In search of the right share of Th replaced by Y: the lattice parameter a of ThN (rock salt)

The aim here is to find the share of Th replaced by Y at which ThN (rock salt) attains a lattice parameter a of 5.13 Å, to within 0.01 Å. The answer comes from calculations with r2SCAN, run in the unnamed plane-wave code. Calculations are available only at the following settings: 0, 25, 50, 75 and 100 %.

At 25 %, the starting point, the calculation returns 5.11 Å. This is too low, and a single run does not show which way to go, so a second run is made at 0 %. It gives 5.17 Å. Between the neighbouring settings 0 % and 25 %, the results straddle 5.13 Å, and neither is close enough to count as a success. Of the two, 25 % comes nearer, giving 5.11 Å. A linear estimate places the target at roughly 17 %.